We looked for the biaxial strain in the (0001) plane that brings the minimum direct gap of SrMg2N2 (P-3m1) to 1.685 eV (tolerance 0.009 eV), calculating with PBEsol in VASP 6.6.1. Only -0.8, 0, +0.8 and +1.6 % can be used as settings for the runs.

Starting at 0 %, we obtain 1.808 eV. That is too high, and one run does not show which way to go, so we tried -0.8 % next, which gives 1.859 eV. Linearly, the target should lie near +1.93 %. The closest setting available is +1.6 %, and it gives 1.685 eV. This is close enough to 1.685 eV, and the search ends after three runs.